Which of 11 crystals of four elements has a maximum zone-centre phonon frequency without LO shift of 717 cm⁻¹, to within 20 cm⁻¹, is determined by calculating one candidate after another with PET-OMAD-S in UPET. Earlier calculations provide the mean nearest-neighbour distance of every candidate, as summarised in the table below.

```
candidate   structure  mean nearest-neighbour distance (Å)
TiNiRuSi2       I-4m2                                 2.40
TiTa2VC4         C2/m                                 2.14
LiZn2InSe4      I-42m                                 2.47
ZrHf3CN3          R3m                                 2.25
ZrTaW2N4         R-3m                                 2.17
BeCd3TeSe3       P3m1                                 2.50
La2ZnPtGe2      P-6m2                                 2.72
Y2Sc3AlN6          Cm                                 2.16
Al2B2PN3         Pmm2                                 1.74
La3Mo2N3O4      I-4m2                                 2.13
ZnInSbTe          R3m                                 2.68
```

The choice of the next candidate was guided by earlier results for crystals of four elements, according to which the maximum zone-centre phonon frequency without LO shift mostly falls as the mean nearest-neighbour distance rises. The search is started with La2ZnPtGe2, which gives 216 cm⁻¹. Since the value is too low, the search moves to a smaller mean nearest-neighbour distance. For La3Mo2N3O4, with 2.13 Å, 717 cm⁻¹ is obtained. As this value lies within the tolerance of the target, the search among the crystals was concluded with this candidate.